Searching among films with (101) faces for a chosen ionisation energy

In this example we have 11 films with (101) faces and want to find one whose ionisation energy is 7.3 eV, within 0.2 eV. The ionisation energy is calculated for one candidate at a time, using HSE06 in the unnamed code.

Earlier calculations have already provided the band gap for every candidate, as shown in the table below.

```
candidate       crystal structure    film  band gap (eV)
CaMoO4(101)                I4_1/a  14.2 Å          5.222
Sr3Al2O6(101)              I4/mmm   3.7 Å          3.980
CaWO4(101)                 I4_1/a   4.7 Å          6.607
YVO4(101)                  I4_1/a  13.7 Å          4.671
BeO(101)                 P4_2/mnm   9.3 Å          7.157
LaZnPO(101)                P4/nmm  10.9 Å          1.841
SrB2C2(101)                I4/mcm   8.9 Å          1.091
Ba3Lu2O6(101)              I4/mmm  12.6 Å          3.876
HfO2(101)                P4_2/nmc  14.6 Å          5.904
SrAlGaS4(101)              P4/nbm   9.2 Å          3.576
SrAlGaSe4(101)             P4/nbm  12.0 Å          2.862
```

A helpful pattern comes from earlier results for films with (101) faces: when the band gap is larger, the ionisation energy is mostly higher too. We use this to decide where to look.

To get started, we calculate LaZnPO(101) and obtain 3.1 eV. To bring the value up toward the target, we pick a crystal with a larger band gap, namely CaWO4(101) with 6.607 eV. It yields 8.3 eV. From a linear estimate based on the last two results, the target lies at a band gap of about 5.690 eV. Among those left, HfO2(101) is nearest (5.904 eV) and gives 7.7 eV. Estimate by straight line: band gap ≈ 5.435 eV. Next CaMoO4(101) (5.222 eV): 7.3 eV. Since this result falls within the tolerance, we have found the crystal that matches 7.3 eV, after four runs.